Search among crystals that contain arsenic for a target minimum direct gap

Target: a minimum direct gap of 0.722 eV, within 0.070 eV. Candidates: 12 crystals that contain arsenic. Method: HSE03 in VASP, one candidate per run. Geometry relaxation had been carried out with PBEsol and was not repeated here. The table below gives the mean atomic mass for each candidate.

| candidate | mean atomic mass (u) |
|---|---|
| GaBAs2 (R3m) | 58 |
| In3SbAsP (Imm2) | 95 |
| Al3BAs4 (Amm2) | 49 |
| Na3As (Fm-3m) | 36 |
| Al5As3P2 (Cm) | 42 |
| GaInAs2 (P-4m2) | 84 |
| Cd2AsI (R3m) | 107 |
| Ga3SbAs2 (I-4m2) | 80 |
| GaInAsP (Pmm2) | 73 |
| BaGa2As2 (P2_1/c) | 85 |
| NbFeAs (half-Heusler) | 75 |
| GaInAs2 (R3m) | 84 |

Earlier results show that minimum direct gaps of crystals that contain arsenic mostly fall as their mean atomic masses rise. The choice of candidates follows this.

Al3BAs4 is calculated first and gives 0.989 eV.

Too high. Moving to a higher mean atomic mass, the next run is GaInAsP (mean atomic mass 73 u), with a result of 0.984 eV.

Since the value is above the target, Ga3SbAs2 is chosen next for its higher mean atomic mass of 80 u. It yields 0.732 eV.

This crystal is the one sought, and the search ends.